The aim is to find the pressure at which TiN (rock salt) has a density of 5.73 g/cm³, to within 0.01 g/cm³. Each run uses PBEsol in VASP. Only the settings 0, 3, 6 and 12 GPa can be computed.

The first run, at 0 GPa, gives 5.52 g/cm³. The value so far is too low. Since pressure raises the density, the next setting is 6 GPa. It gives 5.63 g/cm³. A linear estimate from the last two results puts the target near 11.5 GPa. The closest setting available, 12 GPa, gives 5.73 g/cm³. This meets the tolerance. The search is complete.